### A worked example: the band gap of Hf2GeSnO8 (Immm) as a function of the strain along [100] under uniaxial stress

In this example, the question is at which strain along [100] under uniaxial stress the band gap of Hf2GeSnO8 (Immm) reaches 3.927 eV, within 0.010 eV. To answer it, we run calculations with HSE06@PBE in GPAW. The structures used here were relaxed beforehand with a different method, PBEsol. In this tutorial, the only settings we can run are -2.4, -1.2, 0, +1.2 and +2.4 %.

The first calculation, at 0 %, gives 3.838 eV. That is too low. With only one run, we do not yet know which way to go, so a second run is made at +1.2 %. It gives 3.769 eV.

From the last two runs, a linear estimate puts the target at roughly -1.5 %. We take -1.2 %, the nearest available setting, and obtain 3.904 eV. The direction was right, yet the step was too small. Going on to -2.4 % gives 3.966 eV. No setting gives a result within the tolerance. The two neighbours -2.4 % and -1.2 % have results on either side of the target of 3.927 eV, and -1.2 % is the closer of them with 3.904 eV. A straight line between the two results would meet the target at about -1.6 %.